We ask at which strain along [1-100] under uniaxial stress the density of HfSe2 (CdI2 type) reaches 7.382 g/cm³, within 0.010 g/cm³, and answer with r2SCAN+D3(BJ) calculations in VASP. We treat the settings as a discrete list: 0, +1.5, +3 and +4.5 %. A run at any value outside this list is not possible.

The first run, at 0 %, gives 7.425 g/cm³. The last value is too high, and stretching a crystal usually lowers its density. So we step to +3 %, where the calculation returns 7.288 g/cm³. If we draw a straight line through the last two results, it hits the target near +0.9 %. At +1.5 %, the nearest setting, we obtain 7.355 g/cm³. No available setting meets the tolerance. The target of 7.382 g/cm³ falls between 0 % and +1.5 %, of which +1.5 % comes closer with 7.355 g/cm³. Interpolating linearly between them, we expect the target at roughly +0.9 %.